For CdZnS2 (Cm), where does the band gap hit 3.306 eV, to within 0.005 eV, as we vary the shear strain between [100] and [010]? We find out with PBE0@PBE in GPAW. The starting point is a set of structures relaxed with PBEsol, a different method from the one behind these results. What we have to work with is a fixed set of settings, namely 0, +1.8, +3.6 and +5.4 %.

We start at +1.8 %, which gives 3.281 eV. Too low, but one run alone doesn't show the direction, so we try 0 % next and get 3.305 eV. That is within the tolerance of the target, so the search stops here.